## Ionisation energy among films with (10-10) faces that contain nitrogen

We search 10 films with (10-10) faces that contain nitrogen for an ionisation energy of 5.0 eV, within 0.1 eV, calculating one candidate at a time with PBE in SIESTA 5.4.2. The crystal structures were relaxed beforehand with PBEsol.

The following table gives each candidate with its band gap, taken from earlier calculations.

```
candidate,crystal structure,film,band gap (eV)
GaN(10-10),wurtzite,5.5 Å,2.045
ScAl2Ga3N6(10-10),P31m,4.8 Å,1.783
Al2InN3(10-10),–,"8 Å, In at the surface",0.606
Sc2GaN3(10-10),P-3m1,5.4 Å,2.042
ScAlN2(10-10),R-3m,3.5 Å,1.766
InN(10-10),wurtzite,9.2 Å,0.458
ScAl2N3(10-10),–,"8 Å, Sc at the surface",1.938
ScInN2(10-10),R-3m,3.8 Å,0.546
Sc2InN3(10-10),P-3m1,14.0 Å,0.386
Al2BN3(10-10),–,"8 Å, B at the surface",3.352
```

Earlier results for films with (10-10) faces that contain nitrogen show that those with a larger band gap mostly have a higher ionisation energy. This trend guides the choice of candidates.

The search begins with ScAl2N3(10-10). Its ionisation energy is 3.2 eV. The result falls short of the target. The next candidate therefore has a larger band gap: Al2BN3(10-10) (3.352 eV), which gives 6.4 eV. This is too high, so a crystal with a smaller band gap is next: Sc2GaN3(10-10), with a band gap of 2.042 eV. It gives 5.1 eV. This result lies within the tolerance, so this crystal is the one looked for.